# A search among crystals of four elements for a wanted minimum direct gap

The task is to find, among 15 crystals of four elements, one whose minimum direct gap equals 0.646 eV within 0.060 eV. Calculations with r2SCAN+rVV10 in VASP are done one candidate at a time.

The table below gives the formation energy of each candidate, taken from earlier calculations.

```
candidate	structure	formation energy (eV/atom)
Ga2GeSb2S7	P3m1	-0.44
Ga2InBN4	P3m1	-0.18
ScGeBi3Te7	P3m1	-0.46
NbPb2BiO6	Pmm2	-1.86
SrSnBr2O2	P4mm	-1.92
GeBiSbTe4	Pm	-0.14
ScGe2SbS5	P3m1	-0.79
Mg2SiGeO6	R3	-2.76
GeBiSb3Te7	P3m1	-0.14
GaB2As2P	Amm2	0.27
LiLuRhSb	F-43m	-0.91
GeSb2Te3S	R3m	-0.15
ScGe2SbTe5	P3m1	-0.44
YScInN3	Imm2	-1.43
Ge2BiSbS5	P3m1	-0.31
```

Among crystals of four elements, a higher formation energy mostly goes with a smaller minimum direct gap. We use this to guide the search.

We begin with ScGeBi3Te7. The result is 1.051 eV. Too high. We move to a higher formation energy and select Ga2InBN4, with −0.18 eV/atom. There the value is 1.385 eV. This result for Ga2InBN4 runs against the rule of thumb. Other factors besides the formation energy play a part. The search proceeds. With the result above the target, we try GaB2As2P, whose formation energy of 0.27 eV/atom is higher. Its result is 0.633 eV. The search is complete after three runs. This is the crystal sought.